**Looking through crystals of space group I4_1/amd for a set density**

Here are 13 crystals of space group I4_1/amd. We want one whose density comes to 10.2 g/cm³, within 0.4 g/cm³. Candidates are calculated one after another with PET-OMAD-S in UPET.

For every candidate, the mean atomic mass is already known:

| candidate | mean atomic mass (u) |
|---|---|
| AgPt | 151 |
| HfGa2 | 106 |
| AlAg | 67 |
| AlPt | 111 |
| PtRh | 149 |
| TaInO4 | 60 |
| Ge | 73 |
| CrB | 31 |
| HfNbN2 | 75 |
| W2N | 127 |
| As2Se | 76 |
| TaGaO4 | 52 |
| Ta2N | 125 |

For crystals of space group I4_1/amd, the mean atomic mass and the density tend to rise together. Earlier results show that a higher mean atomic mass mostly means a higher density. The search follows that hint. Starting with TaGaO4, we get 7.9 g/cm³. This is below the target. A candidate with a higher mean atomic mass should help, and Ge has one, at 73 u. Its result is 6.6 g/cm³. The guide misleads here. The result for Ge moved away from the target, showing that the mean atomic mass is not everything. We keep going. Since the result lies below the target, the next candidate should have a higher mean atomic mass. The crystal HfGa2, with 106 u, gives 10.4 g/cm³. That makes this crystal the answer. It took three runs to find it.